The task is to pick, from 11 crystals of space group P3m1 that contain sulfur, a crystal whose elastic constant C44 is 9 GPa, give or take 1 GPa. Each candidate is calculated in turn with PBE+D3(BJ), using GPAW. Here are the candidates together with their volumes per atom, taken from earlier calculations.

```
candidate   volume per atom (Å³)
Al4TeSe2S                   25.1
Hf2SeS3                     22.2
Zr2SeS3                     22.3
Mo4Te3Se4S                  20.9
GaIn5Se5S                   27.7
Hf3Se5S                     23.7
Ga2SeS                      23.2
Zr2Se3S                     23.6
TiSeS                       19.3
TiSn2SeS5                   21.5
HfSnSe3S                    24.1
```

Among crystals of space group P3m1 that contain sulfur, a larger volume per atom mostly goes together with a lower elastic constant C44, as earlier results show. This gives us a useful hint for choosing the next candidate. We begin the search with TiSn2SeS5. The result is 12 GPa. To bring the value down, a crystal with a larger volume per atom is needed. Ga2SeS, with a volume per atom of 23.2 Å³, gives 11 GPa. Since the value exceeds the target, the next candidate should have a larger volume per atom. The calculation for HfSnSe3S, whose volume per atom is 24.1 Å³, gives 12 GPa. The result for HfSnSe3S moved away from the target, against the rule of thumb. So the volume per atom is not all that matters here. We continue the search. Since the value exceeds the target, the next candidate should have a larger volume per atom. The calculation for Al4TeSe2S, whose volume per atom is 25.1 Å³, gives 9 GPa. This falls within the tolerance, so the search is complete after four runs, and this crystal is our answer.